**Tuning the mean nearest-neighbour distance of Si3Ge2 (R3m) by adjusting the biaxial strain in the (0001) plane**

The aim here is to find the biaxial strain in the (0001) plane at which Si3Ge2 (R3m) has a mean nearest-neighbour distance of 2.4058 Å, give or take 0.0008 Å, using calculations with PET-OMat-S in UPET. Any answer has to come from a short list, since runs are available at 0, +1, +2 and +3 % and nowhere in between.

A first calculation at 0 % comes out at 2.3975 Å.
So far the value is too low. Since stretching a crystal usually moves its atoms apart, the next setting to try is +1 %, which gives 2.4053 Å.
This falls within the tolerance of the target, and the search ends after two runs.